This page records a search among 9 crystals of space group R3m that contain selenium for a band gap of 1.7 eV (tolerance 0.1 eV). Calculations were done one by one with revTPSS in VASP. I used structures that had already been relaxed with PBEsol. For each candidate the mean atomic mass is already known and given here.

```
candidate    mean atomic mass (u)
CdNiTeSe                     94.4
Cd3HgTe3Se                  124.9
Zn2Pb3Se2S3                 100.6
MgZn3Se4                     67.0
Mg3HgTe3Se                   91.9
Hg4SnTe4Se                  151.0
SnPb4Te4Se                  153.7
Pb5Te2Se2S                  148.1
ZnCd3SeS3                    72.2
```

For crystals of space group R3m that contain selenium, earlier results point to a pattern: a higher mean atomic mass usually comes with a smaller band gap. That is what I went by here. The first candidate is ZnCd3SeS3, and its band gap comes out as 1.3 eV. Below the target, so I went to a lower mean atomic mass. MgZn3Se4 (67.0 u) gives 1.7 eV. This is the crystal I was looking for, so the search ends here.